Search over 10 crystals of space group Cm. Target transverse speed of sound: 2.67 km/s within 0.05 km/s. Each candidate is a separate SevenNet-0 calculation in SevenNet.

The mean nearest-neighbour distance of each candidate is known from earlier calculations. The table below lists them.

| candidate | mean nearest-neighbour distance (Å) |
|---|---|
| LaScTa2O8 | 1.9950 |
| AlGa2InO6 | 1.9001 |
| Fe2CoNi | 2.4436 |
| Al2Ga4As3P3 | 2.4054 |
| LaGdY10 | 3.5780 |
| Zn3In2GeO8 | 1.9764 |
| Al2In2BP5 | 2.2675 |
| AlGa3Bi2As2 | 2.5509 |
| ZrHf4W3C8 | 2.2370 |
| TaWMo2P4 | 2.4527 |

Earlier results for crystals of space group Cm show a trend. Those with a larger mean nearest-neighbour distance mostly have a lower transverse speed of sound. This guides the choice of the next candidate.

First: Fe2CoNi. Result: 2.22 km/s.

The result is below the target. LaScTa2O8 has a smaller mean nearest-neighbour distance (1.9950 Å) and is tried next. It gives 2.68 km/s.

This is the crystal that was looked for. The search ends here.